One candidate at a time, the maximum zone-centre phonon frequency without LO shift of 9 crystals of three elements is calculated with PET-OMat-S in UPET 0.3.1 until one lies within 20.00 cm⁻¹ of 140.02 cm⁻¹.

Each candidate's bulk modulus, known from earlier calculations, appears in the following table.

| candidate | structure | bulk modulus (GPa) |
|---|---|---|
| K4CuP2 | R-3m | 17.13 |
| HfWO4 | Pc | 178.91 |
| Ta4CN | P-3 | 272.84 |
| Mg4As2Te | P-6m2 | 36.10 |
| HgCdTe2 | R3m | 33.25 |
| MgTiHg6 | P-6m2 | 51.95 |
| MnFePd6 | Fm-3m | 153.07 |
| Ru3W3P2 | Pm | 236.48 |
| Al4Ni3Ag | Cmmm | 140.93 |

Guiding the choice is a trend seen in earlier results for crystals of three elements, where a higher bulk modulus mostly goes with a higher maximum zone-centre phonon frequency without LO shift.

The search opens with Al4Ni3Ag, which gives 345.62 cm⁻¹. Too high. Next comes MgTiHg6, whose bulk modulus is lower, at 51.95 GPa, and its result is 180.65 cm⁻¹. From a linear estimate through the last two results, the target lies near a bulk modulus of 30.04 GPa. The closest remaining candidate is HgCdTe2, at 33.25 GPa, which gives 130.56 cm⁻¹. That value lies close enough to 140.02 cm⁻¹, and this crystal ends the search after three runs.